I want to find the biaxial strain in the (001) plane at which BiTeS (C2/m) has a volume per atom of 30.8 Å³, to within 0.1 Å³. The runs use PBEsol in VASP. The setup allows runs at -2, -1, 0, +1 and +2 %, with no settings in between or beyond these.

I start at -1 %, which gives 29.1 Å³. The value so far is too low. Since stretching a crystal usually gives it more volume, the next run moves to 0 %, which gives 29.7 Å³. The straight line through the two latest points crosses the target at roughly +1.8 %. At +2 %, the nearest setting, the value is 30.8 Å³. That is close enough to the target of 30.8 Å³, and the search stops after three runs.